The task is to find out at which share of Se replaced by I the lattice parameter a of Pt2TeSe3 (P3m1) equals 3.832 Å, within 0.002 Å, using calculations with r2SCAN+D3(BJ) in VASP. For this question, the runs are limited to 0, 3.7, 8.33 and 16.67 %. Other settings cannot be computed here.

The calculation at 16.67 % comes first and gives 3.854 Å.

Here is what we know so far: the first run used the end of the range, and its value is too high. The remaining settings all lie on one side of it. Trying 8.33 % next, we get 3.842 Å.

Following a straight line through the last two runs, the target should be at about 1.4 %. So we try 0 %, the nearest available setting, and get 3.822 Å.

A straight line through the last two runs reaches the target at about 4.2 %. The nearest setting available is 3.7 %, and it gives 3.832 Å.

With 3.832 Å at 3.7 %, we have reached the target of 3.832 Å, after four runs.